We search among 12 crystals of four elements for a crystal with a Debye temperature of 528.1 K, within 10.0 K. We calculate the Debye temperature for one candidate at a time with SevenNet-l3i5 in SevenNet 0.13.0. For every candidate, the mean atomic mass is already known and appears in the table below.

| candidate | structure | mean atomic mass (u) |
|---|---|---|
| Ti3Mo3Si2C4 | P3m1 | 44.64 |
| LuY5Ta2O14 | C2/m | 54.79 |
| Hf4VCN4 | R3m | 83.29 |
| ZrHfGe2O8 | I-4 | 45.25 |
| LaLuSO2 | P3m1 | 75.59 |
| HfTiPb2O6 | Fm-3m | 73.68 |
| LuAlIn2O6 | R3 | 52.76 |
| YCoNi3B | C222 | 55.79 |
| Hf5SN5O | Cm | 84.21 |
| Nb4TlO5F | P4/mmm | 61.36 |
| MgHg2SeS2 | P3m1 | 94.76 |
| Sc2GaInO6 | P-3m1 | 37.04 |

The choice of candidates follows a trend seen in earlier results for crystals of four elements. In these, a higher mean atomic mass usually comes with a lower Debye temperature. Our first calculation, for HfTiPb2O6, gives 356.2 K. Since the result is too low, the next candidate has a lower mean atomic mass. Ti3Mo3Si2C4 (44.64 u) gives 518.6 K. The value matches the target of 528.1 K within the tolerance, so this crystal ends the search after two runs.